Using PBE in CP2K 2026.2, we calculate the minimum direct gap of 13 crystals that contain silicon one after another until one reaches 3.1 eV within 0.1 eV. The table below lists the mean nearest-neighbour distance of each candidate from earlier calculations.

| candidate | mean nearest-neighbour distance (Å) |
|---|---|
| ZrHfSi2Se8 (I-4m2) | 2.3776 |
| Si3Ge (Imm2) | 2.3809 |
| TiSiO4 (P6_3mc) | 1.6624 |
| SnSiO4 (Imm2) | 1.7071 |
| Si2GePbN4O2 (P1) | 1.7478 |
| Y3Si6N11 (P4bm) | 1.8221 |
| TiSiN2O (Cc) | 1.7189 |
| Ti2Si3C5 (R3m) | 1.9223 |
| RuSi (P2_13) | 2.3953 |
| Ti3Si3N8 (Pm) | 1.7932 |
| SiGe3 (P3m1) | 2.4517 |
| SiSnC (P3m1) | 2.1280 |
| SiGe3 (P-3m1) | 2.4560 |

In earlier results for crystals that contain silicon, the minimum direct gap is mostly smaller where the mean nearest-neighbour distance is larger. This guides which candidate we examine next. A first calculation for SiGe3 (P3m1) gives 0.1 eV. Being below the target, this points to a crystal with a smaller mean nearest-neighbour distance, and TiSiO4, at 1.6624 Å, yields 3.9 eV. A linear estimate from the last two points suggests a mean nearest-neighbour distance near 1.8286 Å. The closest remaining candidate is Y3Si6N11, at 1.8221 Å, giving 3.1 eV. The calculation for Y3Si6N11 gives 3.1 eV, which meets the target.